### Mg5ZnO6 (P2/m): finding the strain along [001] under uniaxial stress that gives the wanted minimum direct gap

I looked for the strain along [001] under uniaxial stress that gives Mg5ZnO6 (P2/m) a minimum direct gap of 3.720 eV, allowing 0.008 eV either way. The calculations use PBE in VASP. The available runs cover -3.6, -2.4, -1.2 and 0 % and nothing in between.

Starting at 0 %, I obtain 3.561 eV. My first run used a setting at one end of the available range, and the value came out too low. That left only the settings on one side. I ran -2.4 % next, and it gave 3.720 eV. That is close enough, so no further runs were needed.